## A worked example: setting the band gap of MgVO3 (Cmcm) through the thickness of a film with (110) faces

The task is to find the thickness of a film with (110) faces at which MgVO3 (Cmcm) has a band gap of 3.511 eV, allowing a deviation of 0.008 eV. To do so, we perform calculations with HSE06 in the unnamed code. In the present case, a calculation can be run at 4.7, 9.3, 14 and 18.6 Å only.

The first run, at 14 Å, gives 3.526 eV. The result exceeds the target. With only one point, the right direction is unknown, so a second calculation follows at 4.7 Å. It gives 3.697 eV.

The last step went the wrong way, so we turn to the other side and try 18.6 Å. This gives 3.507 eV. At 18.6 Å we obtain 3.507 eV, which is within the tolerance. The search is complete after three runs.

The following table summarizes the runs discussed so far, arranged in the sequence in which they were performed.

\begin{tabular}{lr}
\hline
thickness (Å) & band gap (eV) \\
\hline
14 & 3.526 \\
4.7 & 3.697 \\
18.6 & 3.507 \\
\hline
\end{tabular}